# Finding the share of Se replaced by Te at which HfSeS (P2_1/m) reaches a target lattice parameter a

To find the share of Se replaced by Te that gives HfSeS (P2_1/m) a lattice parameter a of 6.41 Å (within 0.03 Å), I ran a series of PBE+D3(BJ) calculations in VASP. Runs can be set up at 0, 25, 50, 75 and 100 %, but not at any setting other than these.

The first run, at 50 %, gives 6.27 Å. Since the result is too low and a single run cannot tell the direction, I checked 100 % as well. The result there is 6.52 Å. A linear estimate based on the last two runs suggests 78 %. The closest setting is 75 %, and the calculation there gives 6.42 Å. That counts as a match for the target, and the search is finished after three runs.